Finding the pressure that gives Zn2TeS (P3m1) the lattice parameter a we want

So, for Zn2TeS (P3m1): which pressure brings its lattice parameter a to 4.0826 Å, to within 0.0008 Å? We'll work it out with Stillinger-Weber, using LAMMPS 22 Jul 2025. Keep in mind that the choices are 0, 0.5, 1 and 1.5 GPa. We can't do a run at any other setting.

At 0 GPa, the result is 4.0936 Å. The value so far is too high, and we know that pressure usually shortens the lattice parameters. That points us to 0.5 GPa, which gives 4.0884 Å.

A straight line through the last two runs hits the target at about 1.06 GPa. The nearest setting we can use is 1 GPa, which gives 4.0831 Å. That lands inside the tolerance around the target of 4.0826 Å, so we stop.